Strain along [001] under uniaxial stress needed for a given volume per atom of FeNi6Pt (P4/mmm)

For FeNi6Pt (P4/mmm), the strain along [001] under uniaxial stress is adjusted until the volume per atom comes to 11.658 Å³, within 0.005 Å³. The volume per atom is calculated with PBE in VASP. Runs are available only at -1.5, -0.75, 0, +0.75 and +1.5 %.

Run one is at +1.5 % and gives 11.709 Å³. So far the result is too high. Because stretching a crystal usually gives it more volume, the search moved to +0.75 %. That run gave 11.683 Å³. A straight line through the last two results meets the target near +0.03 %. The run at 0 % gives 11.658 Å³. This is within the tolerance of the target, so the search stops.